The number of layers at which the minimum direct gap of HfSeS (P3m1) reaches 1.598 eV, within 0.007 eV, is determined from calculations with PBE+D3(BJ) in GPAW 26.7.0. The set of settings for which runs are possible is limited to 1, 2, 3 and 4 layers.

Starting at 4 layers, the calculation yields 1.453 eV. Since the value at the extreme setting used first was too low, the search was continued on the only remaining side, with 3 layers. A value of 1.481 eV was obtained. Since the last step was in the right direction but insufficient, the setting is moved on to 1 layer, giving 1.600 eV. The result therefore agrees with the target of 1.598 eV within the tolerance, so no further runs were made. In total, three runs were required.

A complete list of the runs, arranged in the sequence in which they were carried out, is given in the table below.

\begin{tabular}{lr}
\hline
layers & minimum direct gap (eV) \\
\hline
4 & 1.453 \\
3 & 1.481 \\
1 & 1.600 \\
\hline
\end{tabular}